# Hf5SnN6 (C2/m): biaxial strain in the (010) plane required for a given in-plane stress

The biaxial strain in the (010) plane is sought at which Hf5SnN6 (C2/m) has an in-plane stress of −4.33 GPa (tolerance 1.00 GPa). Runs are done with PBEsol in Quantum ESPRESSO 7.5. Calculations are restricted to the settings -2.4, -1.2, +1.2 and +2.4 %.

Run 1 at +2.4 %: 9.64 GPa.

The result so far is too high, and more stretching needs more tensile stress. On that basis the search continues with +1.2 %, which returns 5.00 GPa.

Fitting a straight line to the last two results puts the target near −1.2 %. A run at −1.2 %, the nearest available setting, yields −5.01 GPa.

This agrees with the target within tolerance, which ends the search.

Below is the complete list of runs, in the order in which they were performed.

\begin{tabular}{lr}
\hline
strain (\%) & in-plane stress (GPa) \\
\hline
2.4 & 9.64 \\
1.2 & 5.00 \\
-1.2 & -5.01 \\
\hline
\end{tabular}